The aim is to identify, among 11 crystals that contain lead, one with a band gap of 3.44 eV within 0.10 eV. The candidates are calculated one after the other with HSEsol in VASP 6.6.1. Relaxation of the crystal structures had been carried out with PBEsol before the present calculations were made. The candidates are listed below together with their mean atomic mass, which is already known.

```
candidate	structure	mean atomic mass (u)
CdPbTeSe	P3m1	132
PbF2	fluorite	82
HgPbTe2	R-3m	166
SnPbBi2O6	R-3	84
SrTi2PbO6	P4mm	49
ScNbPb2O6	P4/mmm	65
PbTiO3	Amm2	61
HgPbTeSe	R3m	154
Pb2SeS	P-4m2	131
Pb2TeS	R-3m	144
PbZrO3	cubic perovskite	69
```

For crystals that contain lead, a higher mean atomic mass has mostly been found to go with a smaller band gap in earlier results, and the choice of the next candidate is guided accordingly.

As the first candidate, CdPbTeSe is taken. Its band gap comes out as 1.13 eV. Since the value falls short of the target, a candidate with a lower mean atomic mass is chosen, namely PbZrO3 (69 u). The calculation yields 3.38 eV. This crystal meets the target of 3.44 eV within the tolerance and is thus the one that was sought. The search required two runs.